Determination of the share of S replaced by Se at which BaS (rock salt) attains a specified band gap

This record addresses the following question: at which share of S replaced by Se does the band gap of BaS (rock salt) reach 2.00 eV, within 0.01 eV? The answer is determined by calculations with PBE in GPAW. Results exist for the settings 0, 50, 75 and 100 % only. Intermediate settings were not computed.

Starting at 50 %, the value obtained is 2.05 eV.

The value is higher than required. A second run, at 100 %, is needed to see which way it changes, and it gives 1.97 eV.

From the last two points, a linear estimate puts the target at roughly 81 %. The nearest setting is 75 %, where the result is 2.01 eV.

As the result falls within the tolerance, the search is complete.